Using UPET and PET-OMAD-S, we sought the share of W replaced by Ta at which the bulk modulus of W (bcc) comes to 185.59 GPa, with a tolerance of 4.00 GPa. Runs are available only at 0, 12.5, 50, 87.5 and 100 %.

The run at 0 % comes first and gives 294.70 GPa. With the first run at an extreme setting and its value too high, the search can only continue to one side. 50 % gives 232.34 GPa. A linear estimate from the last two runs puts the target at about 87 %, so we run the closest setting, 87.5 %, and get 187.03 GPa. That is within tolerance, so no further run is needed. The search took three runs.